At which share of Te replaced by Se does the volume per atom of CdTe (zinc blende) come to 30.998 Å³, within 0.300 Å³? We answer this with calculations using PBEsol in Quantum ESPRESSO 7.5. The settings available for the runs were 0, 25, 50, 75 and 100 %, and no others.

The search begins at 0 %, with a result of 34.364 Å³.

With the first run at an extreme setting and its value too high, every remaining setting lies on one side of it. Of these, we take 25 % next, and it gives 32.745 Å³.

The straight line through the last two points meets the target at roughly 52 %. At 50 %, the closest available setting, the result is 31.206 Å³.

The result is within the tolerance, so the search is complete after three runs in total.